## Tuning the uniaxial stress of In4Sb2AsP (Pm) by strain along [100] under uniaxial stress

I want the strain along [100] under uniaxial stress at which the uniaxial stress of In4Sb2AsP (Pm) reaches 0.4 GPa, within 0.1 GPa. I calculate it with PBE in VASP. Only -2, -1, +1 and +2 % can be computed, so I stay with those.

At +2 % the result is 0.8 GPa. I need to correct a value that is too high. Given that more stretching needs more tensile stress, the setting to try is +1 %. It yields 0.4 GPa. This result is within the tolerance, so no further runs are needed.